Searching crystals that contain selenium for a target refractive index

The question here is which of 11 crystals that contain selenium has a refractive index of 2.143, to within 0.040. We calculate the refractive index for one candidate at a time with r2SCAN+D3(BJ) in the unnamed code. The table below lists the minimum direct gap for each candidate, taken from earlier calculations.

```
candidate           minimum direct gap (eV)
Mg4CdSe4S (Imm2)                        2.8
BaYSe2F (P4/mmm)                        2.2
KLiSe (P4/nmm)                          3.4
HfSiSe4 (I4_1/amd)                      1.3
GeSe2 (I-42d)                           2.2
GaPSe2S2 (C2)                           2.3
SnSeS (P3m1)                            1.8
Zn4CdSe4S (Imm2)                        1.7
AlAgSe2 (P3m1)                          1.6
CuSeCN (P6_3mc)                         2.2
WSe2 (P6_3/mmc)                         1.6
```

For crystals that contain selenium, previous results suggest that the refractive index is usually lower when the minimum direct gap is larger. This steers the search.

For AlAgSe2, the first candidate, the calculated refractive index is 2.860. The result is too high. Choosing a larger minimum direct gap, we take GaPSe2S2, whose minimum direct gap is 2.3 eV, and get 2.444. The linear estimate from the last two results is a minimum direct gap of about 2.8 eV. The closest remaining candidate is Mg4CdSe4S, at 2.8 eV, which gives 2.116. The result meets the target of 2.143, so this is the crystal we wanted.